The transverse strain of Cd3Br2Cl2F2 (Fmmm) is to be brought to 0.28 %, within 0.03 %, by choosing the strain along [001] under uniaxial stress. Each run is a PBE calculation in VASP. We may carry out runs at -1, -0.5, +0.5 and +1 % and at no intermediate or additional settings.

At -0.5 % the result is 0.13 %.

The value so far is too low. Since a crystal that is stretched in one direction usually shrinks across it, the next setting to try is -1 %, which gives 0.27 %.

This is within the tolerance of the target, so the search ends here.